## Picking a crystal by its electron affinity from films that contain sulfur

Task: among 11 films that contain sulfur, find one with an electron affinity of 4.9 eV ± 0.1 eV. Each candidate is calculated separately with LDA in Quantum ESPRESSO. The calculations use structures relaxed previously with PBE.

The band gap of each candidate is known from earlier calculations:

```json
[
  {"candidate": "Li4SeS(11-20)", "crystal structure": "R-3m", "film": "4.2 Å", "band gap (eV)": 3.142},
  {"candidate": "Si4SO7(010)", "crystal structure": "–", "film": "9 Å, S at the surface", "band gap (eV)": 0.905},
  {"candidate": "AgGaS2(110)", "crystal structure": "I-42d", "film": "8.2 Å", "band gap (eV)": 1.455},
  {"candidate": "Pb2SeS(11-20)", "crystal structure": "R-3m", "film": "8.6 Å", "band gap (eV)": 1.165},
  {"candidate": "Cd2SeS(110)", "crystal structure": "–", "film": "9 Å, S at the surface", "band gap (eV)": 1.159},
  {"candidate": "Mg2SeS(11-20)", "crystal structure": "R3m", "film": "8.3 Å", "band gap (eV)": 2.727},
  {"candidate": "Hg2SeS(11-20)", "crystal structure": "P3m1", "film": "8.7 Å", "band gap (eV)": 0.761},
  {"candidate": "PdPtS2(100)", "crystal structure": "–", "film": "9 Å, S at the surface", "band gap (eV)": 0.148},
  {"candidate": "Zn4CdTe2S3(11-20)", "crystal structure": "R3m", "film": "8.3 Å", "band gap (eV)": 1.538},
  {"candidate": "ZnS2(001)", "crystal structure": "Pa-3", "film": "12.0 Å", "band gap (eV)": 1.203},
  {"candidate": "Ba2SO(11-20)", "crystal structure": "P3m1", "film": "4.6 Å", "band gap (eV)": 2.094}
]
```

Guide for the choice: in earlier results for films that contain sulfur, the electron affinity was mostly smaller where the band gap was larger.

We start with PdPtS2(100) and obtain 5.6 eV. Above the target. Next is Hg2SeS(11-20), whose band gap is larger at 0.761 eV, with a result of 5.1 eV. A straight line through the last two results puts the target at a band gap of about 1.006 eV. Nearest among the rest is Si4SO7(010) (0.905 eV), which gives 5.4 eV. Si4SO7(010) breaks the rule of thumb: its result lies further from the target, so more than the band gap plays a part. Since that is too high, ZnS2(001), with a larger band gap of 1.203 eV, is next. Result: 4.2 eV. From the last two results, a linear estimate puts the target near a band gap of 1.029 eV. The next candidate is therefore Cd2SeS(110), with 1.159 eV. It gives 4.9 eV. This crystal is the one sought, and the search ends here.